**Finding the pressure that gives GeSb2Se4 (I-4m2) a set lattice parameter a**

The task was to find the pressure that brought the lattice parameter a of GeSb2Se4 (I-4m2) to 5.5060 Å, within 0.0070 Å. Calculations were done with LDA in Quantum ESPRESSO 7.5. The search was limited to the settings for which runs were possible, namely 0, 2, 4 and 6 GPa.

A first run at 6 GPa gave 5.4697 Å. Because pressure usually shortens the lattice parameters, and the value so far was too low, we moved to 4 GPa. It gave 5.5103 Å. The run at 4 GPa gave 5.5103 Å, which met the target of 5.5060 Å, after two runs. Interpolating between runs, exactly 5.5060 Å would have been reached at about 4.21 GPa.